Target for this search: an effective hole mass of 0.27 mₑ, within 0.01 mₑ, among 10 crystals that contain mercury. The candidates are calculated one by one with PBEsol in VASP 6.6.1.

From previous calculations, the following values of the band gap are known for the candidates.

```
candidate	structure	band gap (eV)
Mg2CdHgSeS3	Amm2	1.1
NaLiHgTe2	P-4m2	0.3
Hf2ZnHgO6	R3	1.7
Mg2Cd2HgS5	R3m	0.9
ZnCd9Hg2S12	Cm	0.8
Mg4Zn2CdHgS8	Cm	1.6
Mg3HgS4	P3m1	1.2
ZnCd2HgS4	P1	0.7
Zn5HgTe6	P3m1	0.5
Mg3HgTe2S2	P3m1	0.5
```

The choice is guided by a trend seen in earlier results for crystals that contain mercury: where the band gap is larger, the effective hole mass is mostly larger as well.

For Mg3HgS4, the first candidate, the calculation gave 0.43 mₑ.

The value lies above the target. The next calculation was for Mg2Cd2HgS5, which has a smaller band gap (0.9 eV), and the result was 0.34 mₑ.

A linear estimate from the last two results placed the target at a band gap of about 0.7 eV. The nearest candidate left was ZnCd2HgS4 (0.7 eV), which gave 0.27 mₑ.

This identifies the crystal in question, and no further candidates were examined.